The question here is at which pressure the density of Se2C (rutile) reaches 4.38 g/cm³, within 0.05 g/cm³. Calculations with rVV10 in Quantum ESPRESSO are used to answer it. Only the settings 0, 1.5, 3, 4.5 and 6 GPa can be used for the calculations.

A first run at 3 GPa gives 3.96 g/cm³. The value so far is too low. Since pressure raises the density, the next run moves to 6 GPa, which gives 4.35 g/cm³. With this result inside the tolerance, the search for 4.38 g/cm³ is complete after two runs.